Search over biaxial strain in the (0001) plane for a chosen static permittivity of La2O3 (P6/mmm)

I want to know at which biaxial strain in the (0001) plane the static permittivity of La2O3 (P6/mmm) reaches 17.4, within 0.3. I answer this with PBEsol calculations in VASP 6.6.1. The available runs cover -2, -1, 0, +1 and +2 % and nothing in between.

I start at 0 % and get 19.8. The value is too high. With a single run I cannot tell the direction, so I make a second run at +1 %, which gives 21.5. The linear estimate from the last two points is -1.4 %. I take -1 % as the nearest available setting. It gives 18.6. A linear estimate gives about -1.8 %. The nearest available setting is -2 %, and there the value is 17.6. That is close enough, so no further runs were needed.